Among 10 crystals of space group I4/mmm that contain silicon, we want one whose maximum atomic spin moment comes to 6.92 μB, within 0.01 μB. The calculations use PBE+U in VASP, one candidate at a time. From earlier calculations we already know the volume per atom of each candidate. Here they are:

| candidate | volume per atom (Å³) |
|---|---|
| Eu2Ru5Si9 | 15.31 |
| Gd3Ag4Si6 | 19.47 |
| Eu2Cu6Si5 | 16.41 |
| BaEu2Cu4Si16 | 17.99 |
| Eu3Rh4Si16 | 18.04 |
| BaEu2Ir4Si16 | 18.43 |
| GdNi2Si3 | 15.46 |
| Eu2GaOs5Si8 | 15.59 |
| GdAl8Au4Si | 18.73 |
| EuRh2SiP | 17.44 |

Earlier results tell us something useful about crystals of space group I4/mmm that contain silicon: when the volume per atom is larger, the maximum atomic spin moment is mostly larger as well. This guides which candidate we pick.

Our first candidate, BaEu2Cu4Si16, gives 6.71 μB. To bring the value up, we go to a crystal with a larger volume per atom: Gd3Ag4Si6, at 19.47 Å³. This gives 6.91 μB. This is the one we were after, with the target of 6.92 μB met, and the search ends after two runs.